Calculations with PBE in GPAW were run on 17 films that contain sodium, one at a time, to find one whose ionisation energy reached 3.5 eV within 0.1 eV. The band gap of each candidate was already known from earlier calculations:

```
candidate           crystal structure                     film  band gap (eV)
Cs3Na6B3Se2O7(100)                  –   9 Å, Se at the surface          1.632
K3Na2Cl5(110)                       –  11 Å, Na at the surface          3.906
NaScTeS(11-20)                    R3m                    6.0 Å          0.984
NaBiSe2(001)                    Fd-3m                   15.1 Å          1.363
NaAuO2(100)                      C2/m                    6.0 Å          1.125
Na3I2Cl(11-20)                  P-3m1                    8.8 Å          3.400
Na5I2Cl3(100)                    C2/m                    6.1 Å          3.152
NaSbO3(10-11)                     R-3                    9.0 Å          1.888
NaBr(110)                   rock salt                    8.5 Å          3.671
NaLiC2(100)                      Imm2                    6.1 Å          3.367
NaCl(001)                   rock salt                    5.6 Å          5.018
Na2Li4Te3(111)                      –  11 Å, Na at the surface          1.651
NaGeN(11-20)                   P6_3mc                    9.3 Å          0.943
Na2PtC2(11-20)                  P-3m1                    9.1 Å          0.182
NaS(10-10)                      P-62m                    4.4 Å          1.091
KNaH2(001)                          –  11 Å, Na at the surface          2.879
NaLaTi2O6(100)                  I-42m                   10.9 Å          2.487
```

Among films that contain sodium, a larger band gap had mostly gone with a higher ionisation energy in earlier results. The search was steered by this. Started with K3Na2Cl5(110), which gave 6.3 eV. Too high, so a crystal with a smaller band gap was taken next: NaS(10-10) (band gap 1.091 eV). It gave 3.5 eV. The value fell within the tolerance, so the search ended with this crystal.